The formation energy of crystals that contain tungsten and the search for a specified value

Among 11 crystals that contain tungsten, one with a formation energy within 0.0700 eV/atom of −0.8116 eV/atom is sought. Calculations are performed with PBE in VASP for a single candidate at a time. The candidates and their volume per atom, as known from earlier calculations, are given in the table below.

| candidate | structure | volume per atom (Å³) |
|---|---|---|
| Nb4WC2N3 | P-6m2 | 10.96 |
| NbAl9W2 | P-1 | 15.46 |
| CoIrW5Mo | Pmm2 | 15.35 |
| NbWO4 | Pmn2_1 | 11.64 |
| ZrWC2 | R-3m | 11.56 |
| Co3WSi3Ge | R3 | 12.52 |
| Ta3Co2WMo3 | R3 | 15.67 |
| CrWMo2N4 | P-3m1 | 9.71 |
| Ni2W4C | Fd-3m | 12.94 |
| TiTaWC3 | Imm2 | 10.60 |
| ZrWN2O2 | Pc | 11.28 |

In earlier results for crystals that contain tungsten, the crystals with a larger volume per atom mostly also have a higher formation energy. The search makes use of this.

The search begins with Ta3Co2WMo3, which gives 0.0873 eV/atom.

Since the result is too high, the search moves to a smaller volume per atom. The candidate Co3WSi3Ge, whose volume per atom is 12.52 Å³, gives −0.2779 eV/atom.

As the result exceeds the target, the next candidate should have a smaller volume per atom. Nb4WC2N3, at 10.96 Å³, is chosen and yields −0.8059 eV/atom.

It is thus the crystal that was sought, and the search ends here.